The goal is a volume per atom of 11.178 Å³, with a tolerance of 0.600 Å³, among 10 crystals of space group P3m1. We work through them one by one with PET-OMAD-S+D3(BJ) calculations in UPET.

The table gives the mean atomic mass for each candidate, which we have already.

```
candidate  mean atomic mass (u)
K2Al2Se3S                    50
Cd2TeS                       96
NaBiTeSe                    110
YGa5N6                       43
Sc2AlGaN4                    30
AlGa2N3                      35
AlGaIn4N6                    53
Mo2SeS3                      61
AlB2P3                       24
W3MoSe6S2                    99
```

We can lean on what is known for crystals of space group P3m1. There, those with a higher mean atomic mass have mostly shown a larger volume per atom, and this guides the choice. First we calculate YGa5N6. The result is 12.139 Å³. The value is above the target, so we move to AlGa2N3, with its lower mean atomic mass of 35 u. It gives 10.893 Å³. This is close enough to the target of 11.178 Å³, so the search can stop with this crystal.